### Screening crystals of space group P-3m1 by maximum zone-centre phonon frequency without LO shift

Among 15 crystals of space group P-3m1, we look for a maximum zone-centre phonon frequency without LO shift of 344.38 cm⁻¹ within 20.00 cm⁻¹, running PBEsol calculations in VASP for one candidate at a time.

The candidates and their bulk moduli, known from earlier calculations, appear in the table.

\begin{tabular}{lr}
\hline
candidate & bulk modulus (GPa) \\
\hline
Sc2O3 & 182.0 \\
Al2Cu & 103.8 \\
MgZn2O3 & 178.1 \\
ScGaCu2O4 & 153.6 \\
NaLi2LaP2 & 53.6 \\
Zr3C2 & 149.7 \\
Ba2SnS3 & 50.9 \\
CsKBr2 & 13.5 \\
YSc2N3 & 194.2 \\
CaZn2As2 & 64.2 \\
Hf2CN4 & 181.2 \\
YIn5N6 & 175.3 \\
CaZn2P2 & 74.9 \\
LiSbTe2 & 34.9 \\
Al2CuRu3 & 227.3 \\
\hline
\end{tabular}

The choice follows a trend from earlier results for crystals of space group P-3m1: where the bulk modulus is higher, the maximum zone-centre phonon frequency without LO shift is mostly higher.

First we calculate Hf2CN4 and obtain 2110.66 cm⁻¹. We are above the target and move to a lower bulk modulus: CsKBr2, at 13.5 GPa, yields 123.49 cm⁻¹. The linear estimate through the last two points is a bulk modulus of 32.1 GPa. The nearest candidate still open is LiSbTe2, with 34.9 GPa. The result is 251.85 cm⁻¹. By linear estimate from the last two results, the target lies near a bulk modulus of 50.3 GPa. The closest remaining candidate, Ba2SnS3 at 50.9 GPa, gives 236.07 cm⁻¹. For Ba2SnS3, the value moves the wrong way despite its bulk modulus. So bulk modulus is not the only factor, and the search continues. We are below the target and move to a higher bulk modulus: CaZn2P2, at 74.9 GPa, yields 298.25 cm⁻¹. A linear estimate from the last two results suggests a bulk modulus of roughly 92.7 GPa. The closest remaining candidate is Al2Cu, with 103.8 GPa, whose calculation yielded 347.06 cm⁻¹. This is the crystal in question, and the search ends after six runs.